We have 12 crystals of three elements and want one whose longitudinal speed of sound is 5.662 km/s, give or take 0.200 km/s. The longitudinal speed of sound is calculated with SevenNet 0.13.0 at the SevenNet-0 level, one crystal at a time. From earlier calculations we already know the mean nearest-neighbour distance of each candidate:

| candidate | structure | mean nearest-neighbour distance (Å) |
|---|---|---|
| CuAuSn8 | C222 | 2.83 |
| NaInS | P4/mmm | 2.71 |
| TiAl2Ir | I-4m2 | 2.76 |
| MnInNi2 | Pm-3m | 2.53 |
| Zr2CN | P4/mmm | 2.33 |
| Al4Ni3Ag | P4/mmm | 2.51 |
| ScInN2 | P4/nmm | 2.26 |
| Ti6C5N | P-3m1 | 2.15 |
| Zr2NO | R-3m | 2.29 |
| Hf3C2N | Immm | 2.29 |
| TiTaW2 | F-43m | 2.78 |
| Al3In5O12 | P1 | 1.98 |

We can use earlier results for crystals of three elements here: those with a larger mean nearest-neighbour distance mostly have a lower longitudinal speed of sound, so this guides the choice.

We begin with TiTaW2, which gives a longitudinal speed of sound of 4.295 km/s. That is too low, so we pick a crystal with a smaller mean nearest-neighbour distance: MnInNi2, whose mean nearest-neighbour distance is 2.53 Å. It gives 4.136 km/s. With MnInNi2, we have moved away from the target despite the rule of thumb. The mean nearest-neighbour distance alone does not decide the result, and we carry on searching. We are below the target, so we go to Zr2CN, whose mean nearest-neighbour distance is smaller at 2.33 Å. This gives 7.737 km/s. A straight line through the last two results puts the target at a mean nearest-neighbour distance of about 2.45 Å. Of the crystals left, Al4Ni3Ag comes nearest, with 2.51 Å, and it gives 5.526 km/s. This is within the tolerance, so this crystal is the one we were looking for.